Finding the pressure that gives CsPbCl3 (cubic perovskite) the wanted width of the top valence band

Task: find the pressure at which the width of the top valence band of CsPbCl3 (cubic perovskite) reaches 3.92 eV, within 0.09 eV. We answer this with PBE calculations in the unnamed code. The available settings are -2, -1, 0, 0.3, 0.7, 1.5, 3, 5, 7.5 and 10 GPa. No other values can be used.

The first run is at 0 GPa. It gives 2.05 eV. This is too low. One run does not show which way to go. So we make a second run at 1.5 GPa. It gives 2.48 eV. A straight line through the last two runs reaches the target at about 6.52 GPa. The nearest available setting is 7.5 GPa. It gives 3.76 eV. The last step went the right way, but not far enough. We go further, to 10 GPa. This gives 4.19 eV. The target 3.92 eV lies between the results for 7.5 GPa and 10 GPa. These two settings are neighbours. Neither result is within the tolerance. The closest is 7.5 GPa, with 3.76 eV. A straight line between the two results reaches the target at about 8.43 GPa.